**Density of ZnCdO2 (P3m1) as a function of biaxial strain in the (0001) plane**

The density of ZnCdO2 (P3m1) depends on the biaxial strain in the (0001) plane. The setting at which it reaches 6.445 g/cm³, within 0.008 g/cm³, is located here by calculations with LDA in CP2K. The available settings are restricted to -2.25, -1.5, -0.75 and 0 %, and no intermediate values can be computed.

The search begins at -2.25 %, where the value obtained is 6.606 g/cm³. At this stage the result is too high. It is known that stretching a crystal usually lowers its density, and the search therefore moves to -0.75 %, where the value is 6.497 g/cm³.

Drawing a straight line through the two most recent results, one expects the target at roughly -0.03 %. At 0 %, the nearest setting to this, the value is 6.447 g/cm³. This result agrees with the target of 6.445 g/cm³ within the tolerance, and the search ends after three runs.